Search among crystals that contain germanium for a specified longitudinal speed of sound

Among 13 crystals that contain germanium, a crystal with a longitudinal speed of sound of 8.331 km/s (tolerance 0.200 km/s) is sought. Candidates are calculated one after the other with PET-MAD-S 1.6+D3(BJ) using UPET 0.3.1. Known values of the mean atomic mass are given for all candidates in the following table.

| candidate | mean atomic mass (u) |
|---|---|
| GeSn2N4 (P2_1/m) | 52.30 |
| SiGe5N8 (F-43m) | 35.95 |
| Si3Ge3N8 (R3) | 29.59 |
| SiGe5N8 (R-3m) | 35.95 |
| Zn2GeSe2S2 (P-42m) | 60.78 |
| Ge2SnN4 (P2_1/m) | 45.71 |
| ZnCdGeS4 (Imma) | 54.09 |
| Si3GeO8 (P2/m) | 23.74 |
| Ti2Pt2SiGe (P-4m2) | 97.77 |
| Cd2SiGeAs4 (I-4) | 78.15 |
| MgGeO3 (R-3) | 28.99 |
| Hf3Ge3N8 (C2) | 61.82 |
| GeC (P3m1) | 42.32 |

Among crystals that contain germanium, those with a higher mean atomic mass have mostly been found to have a lower longitudinal speed of sound. The choice is guided accordingly. Starting with ZnCdGeS4, the result is 5.044 km/s. The value falls short of the target. Next, Si3GeO8 is chosen for its lower mean atomic mass (23.74 u), and 10.639 km/s is obtained. As the value lies above the target, Ge2SnN4 is selected, having a higher mean atomic mass of 45.71 u. It gives 6.564 km/s. As the value lies below the target, MgGeO3 is selected, having a lower mean atomic mass of 28.99 u. It gives 8.127 km/s. On the basis of the results obtained and the rule by which the search was guided, the wanted crystal is expected to have a mean atomic mass between 23.74 u and 28.99 u. No untried candidate falls within this range, and the search is therefore closed without a match. The closest result, 8.127 km/s, was obtained for MgGeO3.